Finding the biaxial strain in the (001) plane that gives Ca2ScVO6 (I4/m) a chosen minimum direct gap

At which biaxial strain in the (001) plane does the minimum direct gap of Ca2ScVO6 (I4/m) reach 1.669 eV, within 0.010 eV? We answer this with PBE calculations in SIESTA. Our calculations admit no settings other than -2, -1, 0, +1 and +2 %.

At 0 %, the starting point, the calculation yields 1.596 eV.

This value is too low, and one run does not tell us which way to go, so we add a second run at -2 %. It gives 1.748 eV.

Drawing a straight line through the last two results, we expect the target at about -1.0 %. The nearest setting we can use is -1 %, which yields 1.673 eV.

This meets the target 1.669 eV within the tolerance and ends the search after three runs.